# Selecting crystals that contain carbon by minimum direct gap

The minimum direct gap of 11 crystals that contain carbon is calculated one by one with PBE in the unnamed code until one comes to 0.749 eV within 0.100 eV.

For each candidate, the mean nearest-neighbour distance is known from earlier calculations:

| candidate | structure | mean nearest-neighbour distance (Å) |
|---|---|---|
| HfSi5C6 | Pm | 1.9129 |
| Si2CO6 | C222 | 1.4880 |
| SnC | zinc blende | 2.2029 |
| ZrSiC2 | P6_3mc | 1.9632 |
| Sc2SeC | R3m | 2.2522 |
| Si6GeC7 | R3m | 1.9015 |
| LiCuB2C2 | P-3m1 | 1.8567 |
| GeC | P6_3mc | 1.9934 |
| TiC | P6_3mc | 2.0384 |
| SiC | P-6m2 | 1.7684 |
| SiC3 | R3m | 1.6483 |

Within crystals that contain carbon, earlier data link a larger mean nearest-neighbour distance with a smaller minimum direct gap in most cases. This guides the choice, and the rule is not applied beyond crystals that contain carbon.

Starting with Si2CO6, the calculated minimum direct gap is 6.038 eV. The result exceeds the target. Next is Sc2SeC, whose mean nearest-neighbour distance is larger at 2.2522 Å, and it gives 0.766 eV. The value lies within the tolerance, so this crystal is the answer to the search.